Using GPAW 26.7.0 with PBE, we calculate the formation energy of 14 crystals that contain hafnium, one at a time, until one reaches -2.39 eV/atom within 0.10 eV/atom.

The candidates and their known mean atomic mass are as follows.

| candidate | structure | mean atomic mass (u) |
|---|---|---|
| LiHf4CuS8 | F-43m | 74 |
| Hf8Al3Ga | P422 | 132 |
| KHf2FeO6 | Amm2 | 55 |
| Zr2HfGeS8 | C222 | 58 |
| KLaHf2O6 | Amm2 | 63 |
| HfVO4 | I-4m2 | 49 |
| Hf3VSi8 | C222 | 68 |
| HfNbO4 | I4_1md | 56 |
| Hf2MnAl2Mo | Amm2 | 94 |
| HfS2 | I4_1/amd | 81 |
| HfTa4C5 | Immm | 96 |
| HfMoSi4 | P4/mmm | 64 |
| HfTa2Si6 | C222 | 79 |
| HfCo2NiSi4 | Pm | 58 |

We are guided by a trend from earlier results for crystals that contain hafnium: a higher mean atomic mass mostly comes with a higher formation energy.

Starting with HfS2, we obtain a formation energy of -1.47 eV/atom. The value is above the target. The next candidate should have a lower mean atomic mass. HfMoSi4 has 64 u, and it gives -0.41 eV/atom. The result for HfMoSi4 breaks the rule of thumb, a reminder that the mean atomic mass is not the only factor. The search continues. To bring the value down, the search moves to a lower mean atomic mass and takes HfVO4 (49 u), which gives -2.79 eV/atom. Drawing a straight line through the latest two results gives a mean atomic mass of about 52 u. We calculate KHf2FeO6 (55 u) and obtain -2.41 eV/atom. This crystal fits the search, and no further candidates need to be checked.